## Search over biaxial strain in the (001) plane for a target in-plane stress of Ni3IrSi3Ge (Pm)

Target: in-plane stress of Ni3IrSi3Ge (Pm) equal to -4.84 GPa (tolerance 0.50 GPa). Varied: biaxial strain in the (001) plane. Method: PBEsol, GPAW 26.7.0. Runs exist for -1.5, -0.75, +0.75 and +1.5 % only. Other settings are not covered.

The search starts at +0.75 %, which gives 2.21 GPa.

-1.5 % is chosen next. The value so far is too high, and more stretching needs more tensile stress. The run with -1.5 % gives -4.79 GPa.

This is within the tolerance, and the search ends.